Finding the strain along [110] under uniaxial stress that gave InS (I4/mcm) a set volume per atom

Calculations with PET-OMat-S in UPET were used to find the strain along [110] under uniaxial stress that brought the volume per atom of InS (I4/mcm) to 26.535 Å³, within 0.010 Å³. Runs were possible only at 0, +0.75, +1.5 and +2.25 %.

Run 1 was made at 0 % and gave 26.334 Å³. Result too low. Because stretching a crystal usually gives it more volume, the search moved to +1.5 %, which returned 26.530 Å³. At +1.5 % the value was 26.530 Å³, close enough to 26.535 Å³. The search ended after two runs.